### Finding the pressure for a target band gap in KLaO2 (R-3m)

Target: a band gap of 3.854 eV ± 0.010 eV for KLaO2 (R-3m), by adjusting the pressure. Calculations: AM05, VASP. Settings available for runs: 0, 2.5, 5 and 7.5 GPa. Intermediate values are not covered.

The first run, at 7.5 GPa, gives 3.606 eV. Since the first run already sat at the end of the range and fell short of the target, only settings on one side are left. Next is 5 GPa: 3.693 eV.

A linear estimate from the last two points puts the target near 0.4 GPa. We run at 0 GPa, the closest setting, and get 3.852 eV. The result lies within the tolerance, and the search ends after three runs.